### Biaxial strain in the (001) plane needed for a chosen volume per atom in Hf3NbO8 (Amm2)

We look for the biaxial strain in the (001) plane at which Hf3NbO8 (Amm2) has a volume per atom of 11.04 Å³, within 0.02 Å³. The runs use WC in SIESTA 5.4.2. The available settings are 0, +0.75, +1.5 and +2.25 %. No other settings can be run.

First run: 0 %, giving 10.79 Å³. So far the result is too low. We know that stretching a crystal usually gives it more volume. This points to +1.5 %, which gives 11.04 Å³. That matches 11.04 Å³ within the tolerance, and the search is done.